Search over 12 crystals that contain zinc for a volume per atom of 21.36 Å³ within 0.60 Å³. Method: PBEsol in Quantum ESPRESSO 7.5, one candidate per run.

Known mean atomic mass of each candidate:

| candidate | structure | mean atomic mass (u) |
|---|---|---|
| Zn3CdTe2S2 | Cmm2 | 78.48 |
| ZnCd5O6 | P-3m1 | 60.29 |
| Mg2ZnCdSe2S2 | Cmm2 | 56.06 |
| ZnCu2SnO4 | I-4 | 46.90 |
| ZnCdSi2O6 | Cm | 33.00 |
| ZnCoSO | P3m1 | 43.09 |
| KZnSb | P6_3/mmc | 75.41 |
| Zn2BeS3 | Imm2 | 39.33 |
| La2Zn6Sn3 | P-62m | 93.29 |
| Zn2PdPt | Pmmm | 108.06 |
| ScZnCdCuS4 | I-4 | 51.82 |
| ZnBe3O4 | I-42m | 19.55 |

The choice is guided by earlier results for crystals that contain zinc: a higher mean atomic mass mostly means a larger volume per atom. The first run, for Zn2BeS3, gives 17.36 Å³. Too low. Next is Mg2ZnCdSe2S2, whose mean atomic mass is higher (56.06 u). Result: 23.85 Å³. A straight line through the last two results puts the target at a mean atomic mass of about 49.64 u. Nearest among those left is ScZnCdCuS4 (51.82 u), which gives 20.98 Å³. The result meets 21.36 Å³ within the tolerance, and this crystal is the one looked for.